Goal: pick, from 14 films that contain gallium, a crystal with an ionisation energy of 4.98 eV within 0.06 eV. The ionisation energy comes from PBE runs in GPAW, one candidate at a time. These calculations use structures previously relaxed with PBEsol. We already know the band gap of each candidate from earlier calculations, listed here.

| candidate | crystal structure | film | band gap (eV) |
|---|---|---|---|
| Ga2InP3(010) | Imm2 | 17.7 Å | 0.901 |
| Al4GaSb5(100) | Imm2 | 4.4 Å | 1.383 |
| GaAlP2(11-20) | R3m | 7.7 Å | 1.334 |
| Al3GaP4(010) | Cm | 3.9 Å | 2.155 |
| GaInSb2(100) | Pmn2_1 | 8.9 Å | 0.997 |
| GaInSbN(11-20) | P3m1 | 7.7 Å | 0.212 |
| Ga2PN(11-20) | P3m1 | 5.3 Å | 1.085 |
| AlGa2P3(100) | Imm2 | 5.8 Å | 0.445 |
| Al2Ga3Sb5(100) | Imm2 | 8.7 Å | 0.673 |
| Al2GaAsP2(010) | Imm2 | 11.7 Å | 1.021 |
| GaInSbP(11-20) | P3m1 | 4.2 Å | 1.405 |
| GaIn2P3(100) | I-4m2 | 4.0 Å | 1.615 |
| GaCuSe2(110) | I-42d | 17.7 Å | 0.758 |
| GaInS3(10-10) | R32 | 7.4 Å | 1.485 |

Among films that contain gallium, those with a larger band gap mostly have a higher ionisation energy, according to earlier results. We use this to choose the next candidate. The first candidate is Ga2InP3(010), with an ionisation energy of 5.21 eV. The result exceeds the target. We move to a smaller band gap and take Al2Ga3Sb5(100) (0.673 eV), which yields 4.49 eV. The straight line through the two latest results hits the target near a band gap of 0.828 eV. GaCuSe2(110), at 0.758 eV, is the nearest remaining choice and returns 5.00 eV. That result matches the target within the tolerance, and this crystal is the one the search looks for.